# Finding the pressure that gives ZrPbSeO2 (P4/mmm) a desired lattice parameter a

The question here is at which pressure the lattice parameter a of ZrPbSeO2 (P4/mmm) reaches 4.0812 Å, within 0.0030 Å. Calculations with PBEsol in VASP are used to answer it. Calculations are available only at the following settings: 0, 2.5, 5 and 7.5 GPa.

The first run, at 5 GPa, gives 4.1009 Å. With the result too high, we can rely on a simple physical fact: pressure usually shortens the lattice parameters. The setting that this suggests next is 7.5 GPa, and it gives 4.0827 Å. The result lies within the tolerance of the target value, so no further runs are needed.